# Going through point defects in crystals that contain molybdenum to match a substitution energy

Which of 13 point defects in crystals that contain molybdenum has a substitution energy of -0.85 eV, within 0.07 eV? To find out, we run PET-MAD-S 1.6+D3(BJ) calculations in UPET 0.3.1, one candidate per run. Here is the change in volume per atom for every candidate, taken from earlier calculations:

```
candidate    crystal structure                                                              defect  change in volume (%)
Mo2TeS3                  P-6m2                                          As-doped, cell of 36 atoms                  -0.6
W3MoTe8                   Pmm2                                          Br-doped, cell of 24 atoms                  -0.9
Mo4Se7S                   P3m1                                          Cl-doped, cell of 36 atoms                  -0.7
MoSe2                      R3m                                          As-doped, cell of 36 atoms                  -0.4
Mo2TeSe3                  P3m1  Br-doped, −3% biaxial strain in the (0001) plane, cell of 24 atoms                   0.3
MoTeS                    P-3m1                                          Se-doped, cell of 24 atoms                  -1.3
WMoTeS3                   P3m1                                          Se-doped, cell of 24 atoms                   1.1
MoTeSe                   P-6m2                                           P-doped, cell of 24 atoms                  -1.3
Mo4Te3Se2S3                 Cm                                           I-doped, cell of 24 atoms                   0.3
MoSeS                    P-6m2                                          As-doped, cell of 36 atoms                  -0.1
WMoS4                    P-3m1                                           P-doped, cell of 48 atoms                   0.1
Mo4Se5S3                  P3m1                                          As-doped, cell of 36 atoms                   0.3
WMo3S8                    Pmm2                                          Br-doped, cell of 24 atoms                   0.8
```

Going by earlier results for point defects in crystals that contain molybdenum, those whose change in volume per atom is larger mostly have a substitution energy that is higher. That steers the next pick.

Our first calculation is for As-doped Mo2TeS3, which comes to -0.22 eV. That is too high, so a crystal with a smaller change in volume per atom comes next: Se-doped MoTeS, with a change in volume per atom of -1.3 %. It gives -0.85 eV. The crystal Se-doped MoTeS meets the target with -0.85 eV, after two runs.